## Hf2TiN3 (P-3m1): setting the density by biaxial strain in the (0001) plane

The task is to find the biaxial strain in the (0001) plane at which the density of Hf2TiN3 (P-3m1) reaches 11.267 g/cm³, within 0.020 g/cm³. We answer this with CHGNet 0.3.0 calculations in the chgnet package. Runs can only be done at the following settings: -4.5, -3, -1.5 and 0 %.

The first setting is -4.5 %, which gives 11.563 g/cm³. The result so far is too high. Since stretching a crystal usually lowers its density, the next run uses -1.5 %, which gives 11.313 g/cm³. The direction was right but the step was too small. Going on to 0 %, we get 11.197 g/cm³. Between -1.5 % and 0 % there is no further setting to try, and neither of them lands within the tolerance of the target. Of the two, -1.5 % comes closest with 11.313 g/cm³. If we draw a straight line between the results, 11.267 g/cm³ is reached at about -0.9 %.